A search over the biaxial strain in the (001) plane for a wanted minimum direct gap of BeIBr (Ima2)

Target: a minimum direct gap of 4.41 eV for BeIBr (Ima2), within 0.01 eV, reached by adjusting the biaxial strain in the (001) plane. Method: PBE+D3(BJ), in the unnamed plane-wave code. Within this protocol, a run can be made at each of -3.6, -2.4, -1.2 and 0 %, and at no setting outside this list.

At 0 %, the starting point, the calculation gives 4.52 eV. The value obtained at the extreme setting used first is too high. This leaves only the settings on one side to be examined, beginning with -2.4 %, for which the calculation gives 4.41 eV. With this the target of 4.41 eV is met within the tolerance, and the search is complete.